# A worked example: setting the static permittivity of Be5CdTe6 (P31m) through the share of Be replaced by Mg

The task is to find the share of Be replaced by Mg at which Be5CdTe6 (P31m) has a static permittivity of 8.27, allowing a deviation of 0.07. To do so, we perform calculations with r2SCAN in the unnamed plane-wave code. The calculations can be carried out only at the following settings: 0, 20, 60, 80 and 100 %.

At 0 %, the calculated value is 8.73. Since the first run sat at the edge of the available settings and its value was too high, the remaining settings all lie on one side. Of these, 20 % is tried next and gives 8.71. The direction was correct, but the target has not yet been reached. Continuing to 60 %, we obtain 8.43. The last two runs define a straight line, which crosses the target at approximately 83 %. At the nearest available setting, 80 %, we obtain 8.08. This search finds no suitable setting. The target of 8.27 lies between the results of the neighbouring settings 60 % and 80 %, and both are outside the tolerance. The result of 60 %, 8.43, is the closer one. If we draw a straight line between the two results, it reaches the target at about 69 %.